The search covers 15 sheets that contain sulfur. Goal: an electron affinity of 5.7 eV, within 0.1 eV. Each candidate is run separately with LDA in GPAW. Before these calculations, all structures had been relaxed with rev-vdW-DF2.

Candidates and their band gap, from earlier calculations:

| candidate | form | band gap (eV) |
|---|---|---|
| MnSnP2S6 | 2 layers | 0.8 |
| GaSBr | 2 layers | 1.3 |
| PtS2 | 2 layers | 0.8 |
| Sc2Ge2S5 | single layer | 1.0 |
| GeS | 5 layers | 1.2 |
| PtSnSe2S2 | 2 layers | 0.6 |
| WMoS4 | single layer | 1.8 |
| PdS2 | single layer | 1.1 |
| CrSBr | 2 layers | 0.2 |
| SnPS3 | single layer | 1.6 |
| MnPtS4 | single layer | 0.4 |
| Sn2SbS2I3 | 2 layers | 0.8 |
| MoS2 | 5 layers | 0.9 |
| CdSnP2S6 | single layer | 1.9 |
| CrGaS2Br2 | 2 layers | 0.2 |

The choice rests on earlier results for sheets that contain sulfur. There, the electron affinity is mostly smaller where the band gap is larger. To begin, Sn2SbS2I3 was calculated. It gives 4.5 eV. To bring the value up, the next candidate has a smaller band gap: CrSBr (0.2 eV). It returns 5.6 eV. With this result, the crystal sought is identified.